I looked for the pressure at which the lattice parameter c of LuNbO4 (P-4m2) hits 5.1864 Å (tolerance 0.0200 Å), using PBE in CP2K. Runs are only available at 0, 5, 10 and 20 GPa.

I started at 0 GPa and got 5.3958 Å. So far the result is too high. Because pressure usually shortens the lattice parameters, the setting moves to 10 GPa, which gives 5.2471 Å. That moved the right way but too little. At 20 GPa I get 5.1455 Å. The target of 5.1864 Å lies between the results for 10 GPa and 20 GPa, which are adjacent settings, yet neither is within the tolerance. 20 GPa comes closest at 5.1455 Å. Linear interpolation puts the crossing near 16.0 GPa.